Searching among crystals that contain oxygen for a given effective electron mass

Among 10 crystals that contain oxygen, we look for one whose effective electron mass is 0.42 mₑ, allowing 0.03 mₑ. Each candidate's effective electron mass is calculated in turn using PBEsol+D3 in SIESTA 5.4.2. Earlier calculations provide the band gap for each of the candidates, which we collect in the table below.

```
candidate,structure,band gap (eV)
SrBiIO2,Cmcm,2.641
CdSnO3,R-3,0.853
ZnCdSn2O6,R3,0.745
AlGaAg2O4,P-6m2,0.977
La2SO2,P-3m1,2.972
CaSiO3,cubic perovskite,3.837
CdSnO3,R3c,0.538
BaSrO4,Cmmm,2.433
SrMgO4,I422,2.391
Mg3Zn3SeO5,R32,0.900
```

Among crystals that contain oxygen, a larger band gap has mostly gone together with a larger effective electron mass in earlier results. This trend, which we apply only within crystals that contain oxygen, guides our choice. Beginning with CdSnO3 (R-3), we find an effective electron mass of 0.15 mₑ. That is too low, so the next candidate should have a larger band gap: SrMgO4, with 2.391 eV, which gives 0.84 mₑ. That is too high, so the next candidate should have a smaller band gap: Mg3Zn3SeO5, with 0.900 eV, which gives 0.18 mₑ. The value is too low. A larger band gap should help, so we take AlGaAg2O4, whose band gap is 0.977 eV, and obtain 0.43 mₑ. This is the crystal we were looking for, so the search ends here after four runs.